## Searching among crystals that contain gallium for a wanted band gap

We search 14 crystals that contain gallium for a band gap of 4.28 eV, within 0.10 eV, running HSE06 in the unnamed code for one candidate at a time. The crystal structures had been relaxed with r2SCAN before these calculations. The mean atomic mass of each candidate is already known and listed below:

| candidate | structure | mean atomic mass (u) |
|---|---|---|
| BaZn3Ga | I4mm | 81 |
| AlGa2InP4 | P3m1 | 51 |
| Lu2Sc2Ga2InN7 | Imm2 | 57 |
| Al2GaAsP2 | Imm2 | 43 |
| Ga4Co6Ge3Sn | C2 | 69 |
| Al2Ga3InP6 | Cm | 47 |
| AlGa2In2Sb5 | R3m | 100 |
| AlGaIn3Sb5 | R3m | 105 |
| AlGa3InAs5 | R3m | 73 |
| Sc2GaCu | P4/mmm | 56 |
| GaN | zinc blende | 42 |
| Ga2InCuTe4 | I-42m | 104 |
| GaAgSe2 | P3m1 | 84 |
| Al2GaInO6 | Cm | 33 |

Earlier results for crystals that contain gallium point to a trend. A higher mean atomic mass mostly comes with a smaller band gap, so we pick candidates accordingly.

The first candidate is Lu2Sc2Ga2InN7, with a band gap of 2.18 eV. The result is below the target, which points to a crystal with a lower mean atomic mass. For Al2GaInO6, with a mean atomic mass of 33 u, the value obtained is 4.27 eV. The value is within the tolerance, so the search ends with this crystal after two runs.